Picking, from crystals of 5 elements, a crystal with a chosen band gap

Using GPAW and HSE06@PBE, the band gap of 12 crystals of 5 elements is calculated candidate by candidate until one reaches 2.11 eV within 0.20 eV. All geometries come from an earlier relaxation with PBE. The mean atomic mass of each candidate is already known and listed below.

| candidate | structure | mean atomic mass (u) |
|---|---|---|
| NaLiTaNbS6 | R3 | 49.61 |
| BaSr2MgSi2O8 | P-3m1 | 37.22 |
| AlGaCd3SnO8 | Cm | 48.62 |
| Ba2Cd2BiAsF2 | P4mm | 102.67 |
| CaLi2MgP2O8 | P-3 | 19.16 |
| BaNaHfBiO6 | F-43m | 64.38 |
| MgZnSiSnO6 | R3 | 33.25 |
| Lu2TaNbSi4O16 | P-4m2 | 41.34 |
| Al2Ga2InSb2As3 | Cm | 77.65 |
| Si4GeSn2CO16 | C2 | 28.77 |
| Hg3WPb3Sb2O14 | P321 | 81.51 |
| CsRbPdBiAs | Amm2 | 121.74 |

To guide the choice, we use a trend from earlier results for crystals of 5 elements: those with a higher mean atomic mass mostly have a smaller band gap.

To start, we take NaLiTaNbS6, which gives 1.86 eV. As the value falls short of the target, the next candidate should have a lower mean atomic mass. This is AlGaCd3SnO8, at 48.62 u, which gives 2.06 eV. This is the crystal we were looking for, so the search ends.